Selection among crystals that contain zinc by mean nearest-neighbour distance

Calculations with PBEsol+D3(BJ)+U in VASP are used to find, among 8 crystals that contain zinc, one with a mean nearest-neighbour distance of 2.387 Å within 0.007 Å. Each calculation treats a single candidate. For all candidates the mean atomic mass is available in advance. It is listed below.

```
candidate,structure,mean atomic mass (u)
ZnCdTe2,P-4m2,108.2
ZnCu2GeTe4,I-42m,96.9
ZnCdSn2As4,I-4,89.4
ZnHgTeSe,Pmm2,118.1
ZnCu2GeSe4,I-42m,72.6
ZnSnAs2,I-42d,83.5
ZnCu2GeS4,I-42m,49.2
ZnCdTeSe,Pmm2,96.1
```

Among crystals that contain zinc, a higher mean atomic mass has mostly gone with a larger mean nearest-neighbour distance in earlier results, and the choice is made accordingly. Starting with ZnCu2GeS4, one obtains 2.237 Å. This is too low, so a crystal with a higher mean atomic mass is taken next: ZnCu2GeSe4, with a mean atomic mass of 72.6 u. It gives 2.357 Å. The last two results, connected by a straight line, point to a mean atomic mass of about 78.4 u. The next candidate is therefore ZnSnAs2, whose mean atomic mass of 83.5 u is closest. Its result is 2.453 Å. The three runs made did not yield the wanted crystal. Its mean atomic mass is expected to lie between 72.6 u and 83.5 u, an estimate based on the results so far and on the rule that directed the search. Every untried candidate lies outside this interval. The closest value obtained was 2.357 Å, for ZnCu2GeSe4.